This search asks which biaxial strain in the (0001) plane gives GaAlP2 (R3m) a volume per atom of 19.200 Å³, within 0.050 Å³. The calculations are done with PBEsol in Quantum ESPRESSO. Runs can be done at -3.6, -2.4, -1.2 and 0 %, but not at any setting in between or beyond.

A first calculation at 0 % yields 20.261 Å³. So far the value is too high. Since stretching a crystal usually gives it more volume, the next setting to try is -1.2 %, which gives 19.904 Å³. A linear estimate from the last two runs points to about -3.6 %. We use -3.6 %, the nearest setting we can run, and obtain 19.201 Å³. That falls close enough to 19.200 Å³, and the search is done.

The following table gathers the runs above, listed in the sequence in which they were performed.

| strain (%) | volume per atom (Å³) |
|---|---|
| 0 | 20.261 |
| -1.2 | 19.904 |
| -3.6 | 19.201 |